# The biaxial strain in the (001) plane at which MgCd2HgS4 (I-42m) attains a prescribed volume per atom

This search seeks the biaxial strain in the (001) plane for which the volume per atom of MgCd2HgS4 (I-42m) equals 25.10 Å³ within 0.02 Å³. All runs are mBEEF calculations in VASP 6.6.1. Only the settings -1, -0.5, 0, +0.5 and +1 % are available for calculation.

A first calculation at 0 % gives 25.02 Å³. The search has so far given a value that is too low. We used the fact that stretching a crystal usually gives it more volume to choose the next setting. That setting is +0.5 %. The result is 25.10 Å³. The target is met within the tolerance. The search ends with this run.